The task is to pick from 9 crystals of the NiAs type one whose phonon-limited resistivity at 300 K is 10.32 μΩ cm, to within 1.00 μΩ cm. I run r2SCAN calculations in the unnamed plane-wave code for one candidate after another.

Earlier calculations give the Fermi velocity of each candidate, as listed below.

| candidate | mean Fermi velocity (×10⁵ m/s) |
|---|---|
| ScSe | 4.067 |
| CuSn | 11.946 |
| VAs | 2.055 |
| AlAg | 8.578 |
| WP | 7.228 |
| AlRu | 6.621 |
| NiSn | 7.239 |
| TiS | 2.705 |
| RhTe | 5.586 |

Earlier results for crystals of the NiAs type show that those with a higher Fermi velocity mostly have a lower phonon-limited resistivity at 300 K. I use this to choose the next candidate.

I begin with TiS and get a phonon-limited resistivity at 300 K of 51.88 μΩ cm.

To bring the value down I need a higher Fermi velocity, so I calculate AlAg (8.578 ×10⁵ m/s) and find 9.68 μΩ cm.

With this I have found the crystal for the target of 10.32 μΩ cm after two runs.